We have 12 crystals that contain phosphorus. We want one whose effective hole mass is 2.16 mₑ, give or take 0.04 mₑ. The effective hole mass comes from RPBE calculations in SIESTA, one crystal after another. Geometry: relaxed with PBE before the calculations shown here.

Here is the band gap for each candidate, taken from earlier calculations.

```
candidate           band gap (eV)
Al2In2AsP3 (R3m)             1.49
K2Zn3P2Br2 (Ima2)            2.45
Ga10SbAsP8 (Pm)              0.52
Al2Ga4As3P3 (P3m1)           0.98
Al5As4P (Imm2)               1.57
AlGa4P5 (I-4m2)              1.72
Al2In4As3P3 (P3m1)           0.62
In5AsP4 (Imm2)               0.47
BaSr2P2O8 (R-3m)             5.48
Al2AsP (Pm)                  1.41
Ga2B2PN3 (Cm)                1.18
Ga2In3As2P3 (Imm2)           0.39
```

Earlier results for crystals that contain phosphorus show that a larger band gap mostly goes with a larger effective hole mass. This guides the choice. For Ga2B2PN3, the first candidate, the effective hole mass is 0.46 mₑ. The result is below the target. Next: a crystal with a larger band gap, namely BaSr2P2O8 (5.48 eV). Result: 2.16 mₑ. This crystal meets the target of 2.16 mₑ. The search ends after two runs.